# A set band gap sought among crystals that contain gallium

Calculations with HSE06@PBE in GPAW were run on 16 crystals that contain gallium, one at a time, to find one whose band gap reached 2.339 eV within 0.100 eV. Geometry: relaxed with PBEsol prior to the calculations recorded here.

The mean atomic mass of each candidate was already known:

```
candidate,structure,mean atomic mass (u)
K2GaTlBr6,Fm-3m,83.2
Al2GaIn3P6,P3m1,54.5
AlGa3In4As4P4,P1,69.9
AlGa3Sb4,P-4m2,90.4
GaBAs2,R3m,57.6
YAlGaInN4,Cm,44.6
Al3Ga3As4P2,Cm,54.3
AlGa3P4,Pmm2,45.0
MgAlGa3CdO8,R3m,35.8
AlGa7Sb8,P-4m2,93.1
Al2Ga4PN5,P1,36.2
AlGa5In2As8,I-4m2,75.3
YGaO3,C2/m,41.3
AlGa8InAs10,P-4,72.4
AlGa5As6,Pmm2,68.8
GaAuO3,Cc,62.9
```

For crystals that contain gallium, earlier results showed mean atomic mass and band gap moving in opposite directions: where the mean atomic mass was higher, the band gap was mostly smaller. The candidates were chosen accordingly.

Started with AlGa3Sb4, which gave 0.945 eV. Too low, so a crystal with a lower mean atomic mass was taken next: AlGa5As6 (mean atomic mass 68.8 u). It gave 1.446 eV. The last result was below the target. Next was Al3Ga3As4P2, chosen for its lower mean atomic mass of 54.3 u, and it gave 2.043 eV. The last two results, joined by a straight line, placed the target near a mean atomic mass of 47.1 u. The nearest candidate left, AlGa3P4 at 45.0 u, was run next and gave 2.260 eV. Its result lay within the tolerance, so this was the crystal looked for. The search ended after four runs.